At which biaxial strain in the (001) plane does the in-plane stress of Au2PbP2 (Cmcm) come to 1.2 GPa, give or take 0.3 GPa? We answer this with vdW-DF-cx runs in SIESTA. The available settings are limited to -1.5, -0.75, +0.75 and +1.5 %, and the answer must be sought among these.

At -0.75 % the first run comes out at -1.4 GPa. +1.5 % is the next setting to try, since the current value is too low and more stretching needs more tensile stress. It comes out at 2.5 GPa. A straight line through the last two runs hits the target at about +0.75 %. The nearest available setting is +0.75 %, which gives 1.3 GPa. Close enough to 1.2 GPa, so we're done.